A target lattice parameter a of 4.786 Å for Ba (bcc), within 0.040 Å, is approached by varying the pressure, with each run computed using PBEsol in ABINIT. Only the settings 0, 1.5, 3 and 4.5 GPa were accessible to the calculations.

The first run, at 0 GPa, gives 4.890 Å. Because pressure usually shortens the lattice parameters and the current value was too high, 1.5 GPa was chosen for the next run, giving 4.680 Å. No setting meets the tolerance. The neighbouring settings 0 GPa and 1.5 GPa give results either side of the target of 4.786 Å, but neither lies close enough. The nearer is 0 GPa, with 4.890 Å, and a straight line between the two results reaches 4.786 Å at about 0.7 GPa.